At what strain along [010] under uniaxial stress does the volume per atom of GaAlSb2 (Cm) come to 29.441 Å³, within 0.030 Å³? Calculations with r2SCAN in VASP 6.6.1 provide the answer. I could run the calculations only at the following settings: -1.5, 0, +1.5 and +3 %.

A first run at 0 % resulted in 29.215 Å³.
The last result was too low, and because stretching a crystal usually gives it more volume, the following run used +3 %. It returned 29.668 Å³.
The last two runs, joined by a straight line, point to about +1.5 %. I therefore calculated at +1.5 % and obtained 29.446 Å³.
Since this value lies within the tolerance, no further runs were needed, and the search took three runs in total.